Finding the thickness of a film with (11-20) faces that gives FeNi (WC type) a chosen net spin moment per atom

For FeNi (WC type), the aim is a net spin moment per atom of 1.787 μB, within 0.005 μB. The thickness of a film with (11-20) faces is varied, and each setting is calculated with r2SCAN in VASP. The atomic positions and cell shapes had been optimised with PBEsol in advance. Calculations are available only at 4.9, 6.2, 7.4 and 8.6 Å.

Starting at 4.9 Å, the calculation returns 1.894 μB. The first run used an extreme setting, and its value was too high. Only settings on one side therefore remain. The next run uses 6.2 Å. It gives 1.867 μB.

Since the last step fell short, the setting is pushed further to 7.4 Å. The result is 1.812 μB. The direction was correct, but the step was too short. The search continues at 8.6 Å, which yields 1.790 μB. This result is within the tolerance. No further run is needed.